# Search for a target change in volume per atom among point defects in crystals that contain gallium

Which of 13 point defects in crystals that contain gallium has a change in volume per atom of -8.422 %, within 0.200 %? The change in volume per atom is calculated with r2SCAN+D3(BJ) in VASP 6.6.1, one candidate at a time.

The distance to the site's neighbours of each candidate, known from earlier calculations, is listed below.

| candidate | crystal structure | defect | mean distance to neighbours (Å) |
|---|---|---|---|
| GaIn3Se2S2 | Pm | 25% Br | 2.86 |
| Ga8Te3Se5 | P3m1 | 6.67% Sb | 2.59 |
| GaTlTeSe | R3m | Bi-doped, cell of 28 atoms | 2.70 |
| Ga2In2Se3S | P3m1 | Zn-doped, cell of 32 atoms | 2.42 |
| GaIn3TeSe3 | P3m1 | I-doped, cell of 32 atoms | 2.86 |
| Ga2SnI6 | R3 | Bi-doped, cell of 36 atoms | 3.28 |
| GaInSeS | R3m | I-doped, cell of 32 atoms | 2.97 |
| Ga3SbAs2 | P3m1 | 25% C | 2.21 |
| Ga4TeSe2S | P3m1 | As-doped, cell of 32 atoms | 2.42 |
| Ga2In2Te3S | P3m1 | Pb-doped, cell of 32 atoms | 2.96 |
| Ga3InTe2Se2 | P3m1 | As-doped, cell of 32 atoms | 2.46 |
| GaBP2 | R3m | Cd-doped, cell of 28 atoms | 2.40 |
| GaInSe2 | P3m1 | 25% Sn | 2.81 |

Since earlier results for point defects in crystals that contain gallium mostly pair a larger distance to the site's neighbours with a larger change in volume per atom, the candidates are chosen accordingly.

For the first candidate, As-doped Ga4TeSe2S, the change in volume per atom comes out as -0.429 %.

Above the target, the search moves to a smaller distance to the site's neighbours and takes Ga3SbAs2 with 25% C (2.21 Å). This gives -8.369 %.

The crystal matches the target value -8.422 % within the tolerance, which ends the search.